### Adjusting the biaxial strain in the (001) plane to set the density of Zn2SeS (P-4m2)

Let us ask at what biaxial strain in the (001) plane the density of Zn2SeS (P-4m2) equals 4.89 g/cm³, allowing a tolerance of 0.01 g/cm³. The answer comes from calculations with PBEsol, made in GPAW 26.7.0. We are restricted to the settings -3, -2, -1 and 0 %, since these are the only ones for which calculations can be run.

At 0 %, the starting point, the result is 4.85 g/cm³. It helps here to recall that stretching a crystal usually lowers its density. The value obtained so far is too low, so the next run uses -2 %, on the side this indicates, and yields 4.93 g/cm³. The last two runs, joined by a straight line, point to roughly -1.0 %. At -1 %, the nearest available setting, the result is 4.89 g/cm³. The target of 4.89 g/cm³ is thus met within the tolerance, and the search ends.